Calculations with PET-MAD-S 1.6 in UPET 0.3.1 are used, one candidate at a time, to find which of 10 crystals of three elements reaches a maximum zone-centre phonon frequency without LO shift of 397 cm⁻¹, allowing 20 cm⁻¹. Earlier calculations have already provided the volume per atom of every candidate, summarised in the table that follows.

| candidate | structure | volume per atom (Å³) |
|---|---|---|
| Au4NF | P-43m | 18.7 |
| Li4BrN | R-3m | 13.7 |
| Li2CuBr3 | P-3m1 | 20.0 |
| WSnO5 | Pc | 13.6 |
| Y2InN3 | Immm | 14.0 |
| MgPbS2 | P4/mmm | 22.9 |
| RbInTe2 | I4/mcm | 37.2 |
| NiPdSi2 | P4mm | 12.8 |
| InPt6As | P4/mmm | 15.8 |
| Ga3PN2 | Cmc2_1 | 13.8 |

Among crystals of three elements, a larger volume per atom has generally gone together with a lower maximum zone-centre phonon frequency without LO shift in earlier results, which helps to decide which candidate to try. The search opens with Li2CuBr3, for which the result is 350 cm⁻¹. As the result is too low, the search moves to a smaller volume per atom and takes InPt6As (15.8 Å³), which comes out at 174 cm⁻¹. Contrary to the rule of thumb, InPt6As took the result further from the target, which shows that the volume per atom does not decide the matter alone. The search goes on. Since the result lies below the target, the next candidate should have a smaller volume per atom. The crystal NiPdSi2, with 12.8 Å³, gives 395 cm⁻¹. This result lies within the tolerance, and the crystal is the one sought.